### Search over share of In replaced by Al for a target effective hole mass of InSe (P6_3/mmc)

To find the share of In replaced by Al giving InSe (P6_3/mmc) an effective hole mass of 0.311 mₑ (tolerance 0.010 mₑ), a series of rev-vdW-DF2 calculations was run in VASP. Only the settings 12.5, 62.5, 75 and 100 % can be run.

The first run, at 75 %, gives 0.335 mₑ. This is above the target. Since one run does not show which direction to take, a second run is made at 100 %. It gives 0.400 mₑ. The linear estimate is 66 %. The next run is therefore at 62.5 %, and it gives 0.306 mₑ. The deviation from the target is within the tolerance, which ends the search.